Searching crystals of three elements for a given minimum direct gap

Among 9 crystals of three elements, we are looking for one with a minimum direct gap of 1.231 eV, within 0.200 eV. We compute the minimum direct gap for one crystal after another, using PBE in the unnamed plane-wave code.

Each candidate's formation energy is already known from earlier calculations, and the table collects them:

| candidate | structure | formation energy (eV/atom) |
|---|---|---|
| LiSbS3 | R3c | -0.356 |
| Pb2SeS | P4mm | -0.553 |
| YAlO3 | cubic perovskite | -3.167 |
| BeSO4 | F-43m | -1.749 |
| TiSO5 | Pnma | -2.034 |
| Sc2InN3 | P-3m1 | -1.122 |
| YGa2N3 | P3m1 | -0.608 |
| AlAsO4 | I-4 | -1.976 |
| GaIn4P5 | R3m | -0.258 |

We can use a trend from earlier results: among crystals of three elements, when the formation energy goes up, the minimum direct gap mostly goes down. So when the minimum direct gap should be smaller, we pick a candidate whose formation energy is higher.

1. We begin with Sc2InN3. The calculation gives 2.133 eV.
2. The result exceeds the target. The next choice, YGa2N3, has a higher formation energy of -0.608 eV/atom and gives 1.308 eV.

This is the one, so we stop the search here.